Target density: a search across crystals that contain nickel

The aim of this search is a density of 4.09 g/cm³ within 0.30 g/cm³ among 10 crystals that contain nickel. The density of each candidate was calculated individually with PBEsol in VASP 6.6.1. Each candidate's mean atomic mass is known in advance, as shown in the table below.

```
candidate            mean atomic mass (u)
ZrNiGe2 (P4/nmm)                     73.8
Mn4Ga5Ni (P4/mmm)                    62.7
TiNiSi4 (R-3m)                       36.5
Mn3NiAs (P4/mmm)                     59.7
Co3NiPd4 (R-3m)                      82.6
Co6NiPdSi8 (R3)                      46.5
Ni2Cu3Au4Sn3 (P3m1)                 121.0
FeNi2O3 (P-3m1)                      36.9
FeCoNi2 (P4/mmm)                     58.0
NiCuAgPt (Pmmm)                     106.3
```

To choose among the candidates, I relied on earlier results for crystals that contain nickel: in these, the density is mostly higher where the mean atomic mass is higher.

1. The first candidate is FeCoNi2, whose density comes out as 9.12 g/cm³.
2. The value is above the target. Moving to a lower mean atomic mass, I calculated TiNiSi4, whose mean atomic mass is 36.5 u, and found 4.19 g/cm³.

The search therefore ends here, with this crystal as the one sought.